# Search among crystals of two elements for a crystal with a given Debye temperature

To find a Debye temperature of 122.5 K within 20.0 K among 12 crystals of two elements, candidates are calculated one at a time with PET-OMAD-S in UPET. Earlier calculations give the following values of volume per atom for the candidates.

| candidate | volume per atom (Å³) |
|---|---|
| GaN (wurtzite) | 11.4 |
| TaSi2 (P6_422) | 14.3 |
| GeSn (P2_1) | 24.9 |
| RhRe (P4/mmm) | 13.9 |
| LaCu5 (P6/mmm) | 15.3 |
| SiGe2 (I4_1/amd) | 21.7 |
| SrHg (CsCl type) | 30.0 |
| HfRh3 (Cu3Au type) | 14.7 |
| GaAs (zinc blende) | 22.7 |
| Ga4Ag3 (I4/mmm) | 17.0 |
| CaI2 (Pnnm) | 39.7 |
| CaPd2 (cubic Laves) | 18.3 |

Among crystals of two elements, a larger volume per atom has mostly gone with a lower Debye temperature in earlier results. The choice is guided by this. The first candidate, GaN, gives 602.4 K. Since the result is too high, we turn to a larger volume per atom and take CaI2 (39.7 Å³). It gives 129.4 K. It is thus the crystal sought, identified after two runs.